Which thickness of a film with (10-10) faces gives AlAs (wurtzite) a minimum direct gap of 1.591 eV, within 0.020 eV? This is found by calculation, with PBE in GPAW. The choice is restricted to 3.5, 7, 10.5 and 14 Å.

First run at 3.5 Å: the result is 2.382 eV.

Since the first run sat at the edge of the available settings and its value was too high, the remaining settings all lie on one side. Of these, 10.5 Å is tried next and gives 1.663 eV.

Right direction, too short a step. At 14 Å, further on, the value is 1.605 eV.

This lies close enough to the target of 1.591 eV, and the search stops after three runs.